Selecting from crystals that contain indium by their band gaps

The task is to find, among 10 crystals that contain indium, one whose band gap is 1.8 eV within 0.1 eV. Candidates are calculated one by one with r2SCAN+D3(BJ), using GPAW. Relaxation of the crystal structures had been carried out with PBEsol before the present calculations.

The table below lists the mean atomic mass of each candidate, which is already known.

```
candidate	structure	mean atomic mass (u)
GaIn2P3	I-4m2	65.38
InAlN2	Pmc2_1	42.45
InAg	P4/mmm	111.34
GaInAsP	P3m1	72.61
AlIn3O6	Cm	46.74
Ga2In4As5P	C2	83.69
AlGaIn2SbAs3	Cm	84.11
InBAsP	Pmn2_1	57.88
NaInTe2	R-3m	98.25
In2SbAs	P3m1	106.58
```

Within crystals that contain indium, earlier results show the band gap mostly falling as the mean atomic mass rises, so that a higher mean atomic mass points to a smaller band gap. This guides the selection.

We begin with Ga2In4As5P, which gives 0.4 eV.

The result lies below the target. The next candidate therefore has a lower mean atomic mass, namely InAlN2 at 42.45 u, and gives 1.8 eV.

With this result inside the tolerance, the search among the crystals stops here.